# Locating the biaxial strain in the (10-10) plane at which Sn2SeS (R-3m) reaches a target mean nearest-neighbour distance

The aim is to find the biaxial strain in the (10-10) plane that brings the mean nearest-neighbour distance of Sn2SeS (R-3m) to 2.895 Å, within 0.002 Å. We answer this with PET-OMAD-S in UPET. The available settings are limited to -3, -2, -1 and 0 %.

A first run at 0 % gives a value of 2.901 Å.

We know that stretching a crystal usually moves its atoms apart. As the present value is too high, the search continues with −1 % and obtains 2.891 Å. The search ends without a match. The neighbouring settings −1 % and 0 % bracket the target of 2.895 Å, yet both results lie outside the tolerance. −1 % comes closest, at 2.891 Å, and a straight line between the two results crosses the target near −0.6 %.